**Screening crystals that contain sulfur for a target Fermi velocity**

To find which of 9 crystals that contain sulfur reaches a Fermi velocity of 4.28 ×10⁵ m/s within 0.20 ×10⁵ m/s, candidates are calculated in turn with PBE in Quantum ESPRESSO.

The table below gives the known mean atomic mass of every candidate.

```
candidate	structure	mean atomic mass (u)
TaS	WC type	106.5
ZnHgS2	R-3m	82.5
TiS	WC type	40.0
YZrS2	R-3m	61.1
Ti2SeS	P-6m2	51.7
CuBiS2	P4/mmm	84.2
SiH2S	P4/mmm	15.5
LiGaTeS	P3m1	59.1
TiS	NiAs type	40.0
```

The search is guided by a trend seen in earlier results for crystals that contain sulfur, where a higher mean atomic mass mostly comes with a higher Fermi velocity.

Starting with TaS, we obtain 6.27 ×10⁵ m/s. The result lies above the target, so the next choice is ZnHgS2, with a lower mean atomic mass of 82.5 u. This gives 4.16 ×10⁵ m/s. This is the crystal the search was looking for, so no further candidates need to be checked.